## A hunt through crystals of three elements for a given entropy at 298 K

The task: find, among 11 crystals of three elements, a crystal whose entropy at 298 K comes within 0.8 J/(K·mol of atoms) of 40.6 J/(K·mol of atoms). VASP 6.6.1 computes one candidate after the other with r2SCAN.

Earlier calculations already give the mean nearest-neighbour distance of each candidate, listed below.

| candidate | structure | mean nearest-neighbour distance (Å) |
|---|---|---|
| Al3As2N | Cmc2_1 | 2.099 |
| Mg2TeSe | P-4m2 | 2.647 |
| HfWSi | Pnma | 2.579 |
| Al2InNi3 | P-3m1 | 2.464 |
| CaCd3F8 | Pm-3m | 2.345 |
| ZrPdSi | Pnma | 2.578 |
| K2PdCl4 | P4/mmm | 2.578 |
| PtSnO4 | P2/m | 2.015 |
| In2SbAs | R3m | 2.697 |
| VAlO4 | Cmcm | 1.739 |
| SrAuO2 | P4/mmm | 2.265 |

Among crystals of three elements, a larger mean nearest-neighbour distance mostly goes with a higher entropy at 298 K, according to earlier results. The search uses this to pick its next candidate.

The first candidate is K2PdCl4, and its entropy at 298 K comes out at 38.2 J/(K·mol of atoms). That is too low, so we pick a crystal with a larger mean nearest-neighbour distance: Mg2TeSe, with 2.647 Å. It gives 34.9 J/(K·mol of atoms). The value for Mg2TeSe moves the wrong way. Other factors besides the mean nearest-neighbour distance are at work, so we keep searching. Since the value lies below the target, we choose In2SbAs for its larger mean nearest-neighbour distance, 2.697 Å. Its result is 41.0 J/(K·mol of atoms). That matches the target of 40.6 J/(K·mol of atoms), and the search ends after three runs.